The aim is to find, among 10 crystals of space group Cm, a crystal whose band gap is 1.030 eV within 0.050 eV. We calculate one candidate after another, using r2SCAN in VASP 6.6.1. The calculations start from structures that had already been relaxed with r2SCAN+rVV10.

For every candidate we already know the mean atomic mass, given in the following table.

| candidate | mean atomic mass (u) |
|---|---|
| Sb3AsSeS2 | 83 |
| W3Te5O | 134 |
| Tl3AsSeS2 | 119 |
| Mo4Te7Se | 113 |
| Al3AsSeS2 | 43 |
| WMoTe4 | 132 |
| GeSn3O4 | 62 |
| W3Te5Se | 141 |
| Mo2Te3S | 101 |
| Al2B4SbN5 | 24 |

To choose the next candidate, we rely on a trend seen in earlier results for crystals of space group Cm: a higher mean atomic mass mostly comes with a larger band gap.

Our first choice is Al2B4SbN5. Its band gap is 0.000 eV. Since this falls short, the next candidate should have a higher mean atomic mass. We take Mo2Te3S, with 101 u, and get 0.750 eV. From the last two results, a straight line reaches the target at a mean atomic mass of about 130 u. We take WMoTe4 (132 u), the nearest remaining candidate, and get 0.996 eV. Its value matches the target of 1.030 eV within the tolerance, so this is the crystal the search was meant to find.